At what pressure does the lattice parameter c of ReMoS4 (R3m) reach 35.411 Å, within 0.090 Å? We answer this with rev-vdW-DF2 calculations in Quantum ESPRESSO 7.5. Keep the available settings in mind. They are 0, 1.5, 3 and 6 GPa, and nothing in between.

The first run, at 0 GPa, gives 36.492 Å. With the value too high, we look to what we know: pressure usually shortens the lattice parameters. This points to 1.5 GPa, which gives 35.826 Å. Draw a straight line through the last two results. It hits the target near 2.4 GPa. We run at 3 GPa, the closest setting we have, and get 35.352 Å. That falls within the tolerance. We are done after three runs.